# Finding a crystal with a set volume per atom among crystals of space group P2_1/m

Using SevenNet-0+D3(BJ) in SevenNet 0.13.0, calculate the volume per atom of 15 crystals of space group P2_1/m one by one until one comes to 15.765 Å³ within 0.700 Å³. The mean atomic mass of each candidate is already known:

| candidate | mean atomic mass (u) |
|---|---|
| HfTiN2Cl2 | 54.2 |
| Si2CN4 | 17.7 |
| Sn2SeS3 | 68.8 |
| BiSbSe3 | 113.5 |
| NaPH4O5 | 12.5 |
| BiSbS3 | 85.4 |
| ZrHfO4 | 55.6 |
| HfSeS | 96.5 |
| TiS3 | 36.0 |
| Sr2ZnBiP | 96.1 |
| HfTiBr2N2 | 69.0 |
| NaAsH4O5 | 16.5 |
| HfSnO4 | 60.2 |
| K4SiSnO6 | 33.3 |
| SbAsO4 | 43.4 |

Earlier results for crystals of space group P2_1/m show that those with a higher mean atomic mass mostly have a larger volume per atom. Used this to choose the next candidate. Began with HfTiBr2N2 and got 19.328 Å³. That is above the target. Moved to a lower mean atomic mass with HfTiN2Cl2, at 54.2 u. Result: 17.804 Å³. From a linear estimate the target should lie at a mean atomic mass of about 34.4 u. The nearest candidate still untried is K4SiSnO6, at 33.3 u, which gives 15.894 Å³. Match found: this is the crystal that was looked for. Search closed.